This record follows a search for the biaxial strain in the (100) plane that brings the density of Nb3Al7Ru2 (Fmmm) to 6.007 g/cm³, within 0.008 g/cm³. All runs used r2SCAN in GPAW. Keep in mind that runs exist for -1.5, -1, -0.5 and 0 % only.

Starting at 0 %, we obtain 5.981 g/cm³.

Given that the value is too low and that stretching a crystal usually lowers its density, the appropriate next setting is -0.5 %. It yields 6.022 g/cm³.

The closest result is 6.022 g/cm³, obtained with -0.5 %. That setting and its neighbour form the pair -0.5 % and 0 %, whose results bracket 6.007 g/cm³ without either falling within the tolerance. A straight line between them meets the target at approximately -0.32 %.